## Determination of the biaxial strain in the (001) plane that yields a target density in TaNb2N3 (Cm)

The aim is to identify the biaxial strain in the (001) plane for which TaNb2N3 (Cm) exhibits a density of 9.999 g/cm³ within 0.040 g/cm³. The calculations employ PBE as implemented in VASP. Runs could be performed exclusively at -1.5, 0, +1.5 and +3 %, and no intermediate settings were considered.

The search starts at 0 % and returns 10.346 g/cm³.

The value obtained so far is too high. Since stretching a crystal usually lowers its density, the next run used +3 %, which gave 9.916 g/cm³.

As the target falls between the values at 0 % and +3 %, the next calculation is performed at +1.5 %, returning 10.128 g/cm³.

Results for the neighbouring settings +1.5 % and +3 % lie on either side of the target of 9.999 g/cm³, and neither is within the tolerance. The best available setting is thus +3 %, which gives 9.916 g/cm³. Interpolating linearly between the two results yields an estimate of about +2.4 %.